We look for a shear modulus of 57 GPa, within 3 GPa, among 16 crystals of three elements. Each candidate gets its own SevenNet-l3i5 calculation in SevenNet.

We start from earlier calculations of the mean nearest-neighbour distance. The table gives it for every candidate.

```
candidate           mean nearest-neighbour distance (Å)
Al8CoNi3 (P4/mmm)                                  2.44
ZnSn3O4 (Pm-3m)                                    2.48
BiSbTe3 (Cc)                                       2.93
FeNi3O4 (Pm-3m)                                    2.13
In6AsN5 (P31m)                                     2.23
Cu5AgPt2 (Cmmm)                                    2.63
HfNiO3 (R3c)                                       2.05
Hf6BiSb (P-6m2)                                    3.10
SnSiO4 (P2)                                        1.72
NaAgSe (P4/nmm)                                    2.85
CdSn2S3 (P-3m1)                                    2.85
MgCdO2 (P4/nmm)                                    2.14
Ti3InN4 (Pm-3m)                                    2.19
Mg6TeS5 (P3m1)                                     2.49
Co3Ni2Pd5 (P3m1)                                   2.57
BaTiTe3 (P6_3/mmc)                                 2.97
```

Earlier results for crystals of three elements show that a larger mean nearest-neighbour distance mostly goes with a lower shear modulus. This guides the choice among these candidates.

We start with Hf6BiSb, which gives 15 GPa. The result is below the target, so we pick a crystal with a smaller mean nearest-neighbour distance. This is Cu5AgPt2, with 2.63 Å. It yields 56 GPa. This crystal meets the target. No further candidates are needed.